## Matching a target minimum direct gap within a set of crystals of space group P2_1/c

Calculations with PBE in CP2K 2026.2, performed for one candidate at a time, were used to find which of 13 crystals of space group P2_1/c has a minimum direct gap of 1.29 eV, within 0.10 eV. All calculations were performed on structures relaxed beforehand with PBEsol. The table below lists the known mean atomic mass of each candidate.

```
candidate  mean atomic mass (u)
BaGa2As2                     85
BaSc2ZrO6                    41
MgNb2O6                      34
BaPO3                        43
BaPSe3                       81
Ag2BiS3                      87
MgSc2ZrO6                    30
ZrO2                         41
ZnGeN2                       42
CaSc2ZrO6                    32
SrSc2ZrO6                    36
FeAsS                        54
PdPtSe4                     103
```

In earlier results for crystals of space group P2_1/c, those with a higher mean atomic mass were mostly found to have a smaller minimum direct gap, and the candidates were selected accordingly.

We began with BaSc2ZrO6, whose minimum direct gap comes out as 3.26 eV. Being too high, the value calls for a higher mean atomic mass. For BaPSe3, with 81 u, the result is 2.16 eV. With the value above the target, we turned to PdPtSe4, whose mean atomic mass is higher at 103 u, giving 0.41 eV. From the last two results, a straight line meets the target at a mean atomic mass of roughly 92 u. Among those left, Ag2BiS3 is nearest with 87 u, and its result is 0.40 eV. Contrary to expectation, Ag2BiS3 brought the result further away. Other factors besides the mean atomic mass play a role, and the search goes on. With the value below the target, we turned to BaGa2As2, whose mean atomic mass is lower at 85 u, giving 1.31 eV. This crystal is therefore the one sought, and the search ended after five runs.